The aim is to find the strain along [1-100] under uniaxial stress at which the density of TiMn2 (P6_3/mmc) reaches 7.20 g/cm³, to within 0.01 g/cm³. This is determined from calculations with PET-OMAD-S in UPET. Calculations are available only at -3, -1.5, 0, +1.5 and +3 %.

The first run, at +3 %, gives 7.12 g/cm³. At this stage the result is too low. It is known that stretching a crystal usually lowers its density, so the search moved to 0 %, which gave 7.18 g/cm³. A linear estimate from the last two runs puts the target at roughly −1.0 %. The closest setting available is −1.5 %, and it gives 7.20 g/cm³. The result is within the tolerance, and no further runs are needed.

The table below gives every run, in chronological order.

```
strain (%)  density (g/cm³)
3                      7.12
0                      7.18
−1.5                   7.20
```